## Finding a crystal with a chosen density among crystals that contain vanadium

Which of these 9 crystals that contain vanadium has a density of 6.2 g/cm³, within 0.1 g/cm³? We find out by running r2SCAN in the unnamed plane-wave code on one candidate at a time. The mean atomic mass is known for each crystal, and we list it below:

| candidate | mean atomic mass (u) |
|---|---|
| V7Cu (I4/mmm) | 52.52 |
| V2Cd2O7 (C2/m) | 39.88 |
| VAlMoGe3 (Cm) | 65.29 |
| VMoN (Imma) | 53.63 |
| NbV5C3 (P31m) | 42.63 |
| Zr3V2Ru3Si (P-6) | 78.54 |
| MgVO3 (Cmcm) | 24.65 |
| TiVO4 (P2_12_12_1) | 27.13 |
| V3Mo (Cmcm) | 62.19 |

Among crystals that contain vanadium, a higher mean atomic mass mostly goes with a higher density, judging by earlier results. That guides our choice here.

Our first calculation, for V7Cu, gives a density of 6.7 g/cm³. That is too high, so we pick a crystal with a lower mean atomic mass: NbV5C3, at 42.63 u, which gives 6.2 g/cm³. Here we find it: this is the crystal we are after.